We search 9 crystals that contain calcium for an elastic constant C44 of 25.99 GPa, within 2.00 GPa. One candidate is calculated at a time, with PBE in VASP 6.6.1. Earlier calculations provide the mean nearest-neighbour distance for all candidates, as listed here.

| candidate | structure | mean nearest-neighbour distance (Å) |
|---|---|---|
| Ca3Se2S | P-6m2 | 2.942 |
| CaCuO2 | P4/mmm | 2.085 |
| CaNi2 | cubic Laves | 2.693 |
| CaMgHN | I4_1md | 2.220 |
| CaHfO3 | cubic perovskite | 2.220 |
| Ca2TaAlO6 | P4/mmm | 2.054 |
| BaCaHf2O6 | P4/mmm | 2.245 |
| Ca2ZnCdSe4 | P4/mmm | 2.897 |
| CaMg2Sb2 | P-3m1 | 2.951 |

The search relies on a rule for crystals that contain calcium. From earlier results, those with a larger mean nearest-neighbour distance mostly show a lower elastic constant C44. First candidate: BaCaHf2O6. Result: 68.96 GPa. Above the target, so we move to a larger mean nearest-neighbour distance. Ca3Se2S has 2.942 Å and gives 26.47 GPa. This crystal is the match. The search took two runs.